For B2PN (Amm2), the pressure is sought at which the lattice parameter b equals 2.8237 Å within a tolerance of 0.0008 Å. The calculations use PET-OMat-S+D3(BJ) in UPET. At settings other than 0, 1, 2 and 3 GPa, no runs could be done.

A first run is made at 0 GPa. It gives 2.8291 Å. The current result is too high, and pressure usually shortens the lattice parameters. This fixes the side on which the next setting is chosen. At 2 GPa the calculation gives 2.8186 Å.

A straight line through the last two runs reaches the target at about 1.0 GPa. The nearest available setting is 1 GPa, which gives 2.8238 Å. Since this value satisfies the tolerance, the search terminates after three runs.